The task is to find the pressure that gives Rb2KNb3O9 (P3m1) a lattice parameter c of 6.78 Å within 0.01 Å. Each run is an LDA calculation in the unnamed plane-wave code. Runs are restricted to the following settings: 0, 3, 6 and 12 GPa.

I started at 3 GPa, which gives 6.88 Å. So far the value is too high. The next setting follows from the fact that pressure usually shortens the lattice parameters, which points to 12 GPa. Its result is 6.78 Å. That meets the target within the tolerance, and the search ends there.